For 14 films that contain lead, PBE calculations in Quantum ESPRESSO determine the work function one crystal at a time until one matches 6.0 eV within 0.1 eV.

From earlier calculations, the mean nearest-neighbour distance of every candidate is known:

```
candidate        crystal structure                     film  mean nearest-neighbour distance (Å)
Sr2Pb3(100)                 P4/mbm                   12.6 Å                               3.2716
HfVPb(001)                       –   7 Å, Pb at the surface                               2.8299
NaTl3Pb2(110)                    –   8 Å, Pb at the surface                               3.3185
Mg2Pb(111)            antifluorite                   15.9 Å                               2.9515
CdPtPb(100)                 P4/nmm                   14.2 Å                               2.7793
SnPb4Se5(100)               I4/mmm                    6.6 Å                               2.8725
CaMn2Pb2(100)               I4/mmm                    4.5 Å                               2.9192
GePbO4(010)                   Cmmm                    3.4 Å                               1.9784
PtRhPb4(110)                  Cmme                    5.1 Å                               2.7468
YInPb2P2S2(110)                  –  12 Å, In at the surface                               2.8204
Ge2Pb3(0001)                     –  15 Å, Ge at the surface                               3.1554
CrCoIrPb(110)                F-43m                    4.5 Å                               2.3802
Cu4PbSb(001)                     –  12 Å, Pb at the surface                               2.6206
Li2Ag3Pb5(110)                   –  13 Å, Li at the surface                               3.0657
```

This trend holds for films that contain lead in earlier results: as the mean nearest-neighbour distance gets larger, the work function mostly gets smaller. It guides which candidate comes next. The first candidate is PtRhPb4(110), with a work function of 3.9 eV. The result falls short of the target. We pick GePbO4(010), with a smaller mean nearest-neighbour distance of 1.9784 Å, and obtain 6.0 eV. This is the crystal the search looks for, so the search stops.